Which of 11 crystals of three elements has a Debye temperature of 179 K, within 9 K? I calculate the Debye temperature with PET-OMAD-S in UPET 0.3.1, one candidate at a time.

Earlier calculations give the volume per atom of each candidate, listed in the table below.

\begin{tabular}{lr}
\hline
candidate & volume per atom (Å³) \\
\hline
HfAlAu (half-Heusler) & 20.08 \\
CaCdO2 (P4/mmm) & 13.21 \\
Y2GaN3 (P3m1) & 15.72 \\
Si3Ge3Pb2 (Cm) & 25.37 \\
ZnAlRh2 (P4/mmm) & 13.08 \\
InBAs2 (R3m) & 20.35 \\
Ti2SiGe (Immm) & 14.81 \\
ScCuSn (half-Heusler) & 19.36 \\
LiLaAg2 (P4/mmm) & 22.92 \\
W2MoSn6 (C222) & 19.10 \\
Si4SnC5 (Cm) & 11.30 \\
\hline
\end{tabular}

Within crystals of three elements, the earlier data show that a larger volume per atom usually means a lower Debye temperature. This guides which crystal I look at next.

I start with HfAlAu, whose Debye temperature comes out as 294 K.

The result lies above the target. Next I take LiLaAg2, with a larger volume per atom of 22.92 Å³, and obtain 179 K.

With this crystal I have found the one with 179 K, after two runs in all.